### Matching a target maximum zone-centre phonon frequency without LO shift of MgZn3O4 (P3m1) through adjustment of the biaxial strain in the (0001) plane

The question considered here is which biaxial strain in the (0001) plane brings the maximum zone-centre phonon frequency without LO shift of MgZn3O4 (P3m1) to 596.1 cm⁻¹, to within 2.0 cm⁻¹. It is answered by calculations in VASP with PBE. Runs were possible at -2.4, -1.2, 0, +1.2 and +2.4 % only, and the discussion below is confined to these settings.

The search begins at +2.4 %, where the result is 549.0 cm⁻¹.
With the initial run placed at the end of the range and its result lying below the target, every remaining candidate setting lies on a single side. Of these, +1.2 % is taken next, and it gives 559.2 cm⁻¹.
A straight line through the last two results reaches the target at about -3.1 %. The nearest available setting is -2.4 %, which gives 595.7 cm⁻¹.
With this result, the target of 596.1 cm⁻¹ is met within the tolerance, and the search concludes after three runs.

The table that follows records each run in turn, from the first to the last.

| strain (%) | max. phonon at Γ, no LO shift (cm⁻¹) |
|---|---|
| 2.4 | 549.0 |
| 1.2 | 559.2 |
| -2.4 | 595.7 |